At which biaxial strain in the (111) plane does the minimum optical phonon frequency of AlAs (zinc blende) come to 358 cm⁻¹, within 1 cm⁻¹? Calculations with PBEsol in VASP 6.6.1 answer this. Runs are available only at the following settings: -2, -1, +1 and +2 %.

At −2 %, the starting point, the result is 362 cm⁻¹. A first run at the edge of the range gave too high a value. There is nothing further out to try, so the search moves inward to −1 %, which yields 358 cm⁻¹. That falls within the tolerance, which completes the search in two runs.